In this part I wanted to find out at which pressure the mean nearest-neighbour distance of BaCaZrHfO6 (Pmmm) reaches 2.222 Å, within 0.002 Å. To answer this I ran calculations with PET-MAD-S 1.6 in UPET 0.3.1. I could only run the calculations at 0, 3, 6 and 9 GPa.

I began with a run at 0 GPa, which gave 2.235 Å. Because pressure usually brings the atoms closer together, and my value was too high, I tried 3 GPa next and obtained 2.222 Å. Because this result is within the tolerance of the target, I did not need any further runs.